## Finding the biaxial strain in the (100) plane that gives ZrO2 (Pca2_1) a target minimum direct gap

The target is a minimum direct gap of 3.869 eV for ZrO2 (Pca2_1), within 0.004 eV. We calculate with PBEsol in SIESTA to locate the biaxial strain in the (100) plane that gives it. Runs are available at 0, +1, +2 and +3 % and at no other setting.

The search begins at 0 %, which gives 3.882 eV. The opening run at the edge of the range returns a value above the target. That leaves settings on one side only, and +1 % comes next, with a result of 3.871 eV. This falls inside the tolerance, and no further run is needed.